### Search for the pressure that yields a target band gap in BaMoO4 (I4_1/a)

The pressure at which the band gap of BaMoO4 (I4_1/a) reaches 4.121 eV, within 0.006 eV, is determined from LDA calculations performed with GPAW 26.7.0. Only the settings 0, 3, 6 and 12 GPa were accessible to the calculations.

An initial run at 0 GPa yields 4.166 eV. The value from the first run at an extreme setting was found to be too high, which left settings on one side only. 3 GPa was taken next and gave 4.144 eV.

From a straight line through the two most recent results, the target is expected at about 6.1 GPa. At 6 GPa, the nearest available setting, 4.118 eV is obtained. This result is within the tolerance, so the search was concluded.